This entry follows a search among 9 crystals with the zinc-blende structure for a Fermi velocity of 4.8 ×10⁵ m/s, to within 0.2 ×10⁵ m/s. Each candidate was calculated in turn with LDA in GPAW 26.7.0. The mean atomic mass of every candidate is already known and is listed below.

```
candidate,mean atomic mass (u)
CoN,36
GaSi,49
InSi,71
MoN,55
GePb,140
GaTe,99
LiO,11
PtGe,134
InGe,94
```

The choice is guided by earlier results for crystals with the zinc-blende structure. In these, crystals with a higher mean atomic mass mostly also have a higher Fermi velocity.

First in line is InSi. Its Fermi velocity is 7.3 ×10⁵ m/s. The result lies above the target. We therefore moved to a lower mean atomic mass and tried CoN (36 u), which gives 5.1 ×10⁵ m/s. Too high, so we looked for a lower mean atomic mass. The choice is LiO, whose mean atomic mass is 11 u, and the result is 1.8 ×10⁵ m/s. No match found. The guiding rule and the data gathered point to a mean atomic mass from 11 u to 36 u, and none of the remaining candidates has one in that interval. Closest so far: CoN, with 5.1 ×10⁵ m/s.